Screening crystals that contain zirconium by formation energy

Here I try to find, out of 15 crystals that contain zirconium, one whose formation energy is -1.978 eV/atom within 0.070 eV/atom. Each candidate is calculated separately with PBEsol in GPAW 26.7.0. From earlier calculations, I already have the volume per atom for every candidate:

| candidate | volume per atom (Å³) |
|---|---|
| ZrTiTa2Si4 (Pmm2) | 15.660 |
| ZrGe (Pnma) | 18.309 |
| ZrNbW (Imma) | 18.765 |
| ZrTiGe2O8 (Pmm2) | 11.148 |
| ZrHfNi6 (P-6m2) | 12.540 |
| Zr2Cd (I4/mmm) | 21.190 |
| ZrTaNbGa9 (Cm) | 15.953 |
| Zr3Co3SiGe2 (P-6) | 14.808 |
| ZrRuP (Pnma) | 14.952 |
| ZrTi2N3 (P-3m1) | 10.133 |
| ZrTa2N3 (P-3m1) | 10.853 |
| ZrNb2IrSi4 (Pm) | 15.240 |
| ZrWN2 (R-3m) | 10.720 |
| SrZrCo2O6 (P4/mmm) | 10.015 |
| ZrTi2TaSi4 (Pm) | 15.356 |

For crystals that contain zirconium, a larger volume per atom has mostly gone with a higher formation energy in earlier results, and this guided my choice. I start with ZrGe, whose formation energy comes out at -0.911 eV/atom. Since the value is above the target, I choose ZrHfNi6, whose volume per atom is smaller at 12.540 Å³. Its result is -0.519 eV/atom. The result for ZrHfNi6 moved away from the target, against the rule of thumb, so the volume per atom is not all that counts. I continue the search. Since the value is above the target, I choose SrZrCo2O6, whose volume per atom is smaller at 10.015 Å³. Its result is -1.957 eV/atom. So this crystal is the one I was looking for, found after three runs.